### Screening crystals of two elements for a given band gap

The aim is to find which of 12 crystals of two elements has a band gap of 6.2 eV, to within 0.2 eV. The band gap is calculated for one candidate at a time with LDA in GPAW 26.7.0. Each structure had already been relaxed with HSE06, and these calculations were performed on the resulting geometries.

For each candidate, the mean atomic mass is available in advance, as follows.

```
candidate          mean atomic mass (u)
Ga2S3 (Cc)                           47
ZrO2 (Pca2_1)                        41
ZnTe (wurtzite)                      96
SiO2 (P4_12_12)                      20
Sn2Te5 (C2/m)                       125
GeO2 (P4_12_12)                      35
MgS (P4_2/mnm)                       28
MnS (wurtzite)                       43
MgTe (wurtzite)                      76
WO3 (ReO3 type)                      58
SiC (zinc blende)                    20
AlN (rock salt)                      20
```

Earlier results for crystals of two elements show that those with a higher mean atomic mass mostly have a smaller band gap, and this guides the choice of candidates.

The first candidate is MgTe, whose band gap comes out at 2.2 eV. Since the result is below the target, SiO2 is chosen next for its lower mean atomic mass of 20 u. Its result is 6.1 eV. With this the search is complete after two runs: this is the crystal required.